Which of 11 crystals that contain phosphorus has a minimum optical phonon frequency of 78.32 cm⁻¹, within 4.00 cm⁻¹? The minimum optical phonon frequency is calculated with PBE in VASP, one candidate at a time. Known values of the bulk modulus, from previous calculations, for all candidates:

```
candidate,structure,bulk modulus (GPa)
ZrIrP2,P4/nmm,159.5
Al5As4P,Imm2,70.2
Pd8PI,P-4,121.5
Ga4SbAs2P,Cm,58.5
Al4BiP3,Amm2,65.7
AlGaBiP,Pmm2,52.4
Ga4AsP3,P-43m,72.4
GaBSbP,R3m,82.4
NbP,I4_1md,188.7
Al4SbAs2P,R3m,64.2
TaP,I4_1md,205.4
```

For crystals that contain phosphorus, earlier results link a higher bulk modulus to a higher minimum optical phonon frequency in most cases. Candidates are chosen with this in mind.

The search starts with Ga4AsP3, which gives 90.40 cm⁻¹.

The value is too high. The candidate Ga4SbAs2P has a lower bulk modulus, 58.5 GPa, and its result is 51.17 cm⁻¹.

By a linear estimate, the target corresponds to a bulk modulus of about 68.1 GPa. Among the remaining crystals, Al5As4P at 70.2 GPa is closest. It gives 77.48 cm⁻¹.

The crystal meets the criterion, so no further candidate is needed. Total: three runs.